## Tuning the density of HfTi2O6 (C222) by pressure

This section records a search for the pressure at which the density of HfTi2O6 (C222) equals 3.34 g/cm³ to within 0.01 g/cm³. All runs used PBE in ABINIT 10.8.3. My runs can be set up at 0, 1, 2 and 4 GPa and nowhere else.

The first run, at 0 GPa, gives 3.17 g/cm³.

The current value is too low. From physics, pressure raises the density. The next setting is therefore 1 GPa, and there the value is 3.21 g/cm³.

Drawing a straight line through the last two points puts the target at about 4.2 GPa. At 4 GPa, the closest available setting, the result is 3.34 g/cm³.

This is within the tolerance, so I ended the search here.